Which of these 12 crystals of four elements has an effective electron mass of 0.427 mₑ, within 0.020 mₑ? We calculate the effective electron mass with PBE in GPAW, one candidate at a time. From earlier calculations we already know the minimum direct gap of every candidate. These values are collected in the following table.

<table>
<tr><th>candidate</th><th>minimum direct gap (eV)</th></tr>
<tr><td>YMg4NbO8 (I-4)</td><td>3.190</td></tr>
<tr><td>ZrHfSn2O8 (Cmm2)</td><td>2.521</td></tr>
<tr><td>K2Au2I3Br3 (Fmm2)</td><td>0.546</td></tr>
<tr><td>LaTiBiO6 (P312)</td><td>1.918</td></tr>
<tr><td>K2Na3Ag3Se4 (Cm)</td><td>0.981</td></tr>
<tr><td>Sr2BiAsO6 (I4/m)</td><td>2.346</td></tr>
<tr><td>ZnCdHgS3 (P3m1)</td><td>0.500</td></tr>
<tr><td>Cs2NaLaF6 (Fm-3m)</td><td>6.686</td></tr>
<tr><td>SiGe4SnN8 (C2/m)</td><td>1.212</td></tr>
<tr><td>GeSnTeS (Cm)</td><td>0.422</td></tr>
<tr><td>HfGePb2N4 (Cm)</td><td>2.358</td></tr>
<tr><td>LuAl2GaS6 (R3)</td><td>1.792</td></tr>
</table>

The search is guided by a trend seen in earlier results for crystals of four elements, where a larger minimum direct gap mostly goes with a larger effective electron mass.

1. The first candidate is GeSnTeS, and its effective electron mass comes out as 0.230 mₑ.
2. Since we are below the target, we move to a larger minimum direct gap. The candidate is Sr2BiAsO6 (2.346 eV), and it gives 0.437 mₑ.

That is within the tolerance, so this crystal is the one we wanted.